Crystals that contain cadmium screened by volume per atom

The task: among 12 crystals that contain cadmium, find one whose volume per atom is 31.79 Å³, within 0.30 Å³. We run Stillinger-Weber in LAMMPS 22 Jul 2025 for one crystal at a time.

We do not need to calculate the mean atomic mass. It is known for all candidates:

```
candidate           mean atomic mass (u)
Cd5HgTe4Se2 (P3m1)                 119.2
ZnCd3HgSe5 (Cc)                     99.8
CdHg3Te3Se (R3m)                   147.0
Cd4TeSeS2 (Cm)                      90.0
Zn5CdTe6 (P3m1)                    100.4
Cd3Te2Se (P31m)                    111.9
ZnCd3Te2SeS (Cm)                    96.1
Cd4Te2SeS (P-42m)                  102.0
Cd7HgS8 (Cm)                        77.7
ZnCd3Te3S (Amm2)                   102.2
Zn2Cd3SeS4 (R3m)                    67.5
ZnCd2HgTe4 (Pm)                    125.1
```

Among crystals that contain cadmium, a higher mean atomic mass mostly goes with a larger volume per atom, according to earlier results. That helps us pick the next candidate.

1. We start with Zn2Cd3SeS4. The result is 23.22 Å³.
2. Too low. The next candidate should have a higher mean atomic mass. We choose ZnCd2HgTe4, whose mean atomic mass is 125.1 u, and get 32.42 Å³.
3. The linear estimate from the last two results is a mean atomic mass of about 121.2 u. Cd5HgTe4Se2, at 119.2 u, is the nearest one left. Its result is 31.85 Å³.

So the search ends here, after three runs. This is the crystal we wanted.